The aim is to find the share of Sb replaced by As at which the volume per atom of InSb (zinc blende) equals 35.228 Å³ to within 0.300 Å³. I use PBE+D3(BJ) calculations carried out with CP2K. I could only run calculations at 0, 25, 50, 75 and 100 %, so the answer is restricted to these settings.

A first calculation at 100 % results in 28.736 Å³. I began at an extreme of the setting range and obtained a value below the target. That left settings on one side only, and I continued with 50 %, which yielded 31.949 Å³.

The last step helped but did not go far enough. A run further on, at 0 %, yields 35.371 Å³. The result agrees with 35.228 Å³ within the tolerance, which concluded the search. In total I made three runs.

The table below lists all runs described above, in the order in which I performed them.

| share replaced (%) | volume per atom (Å³) |
|---|---|
| 100 | 28.736 |
| 50 | 31.949 |
| 0 | 35.371 |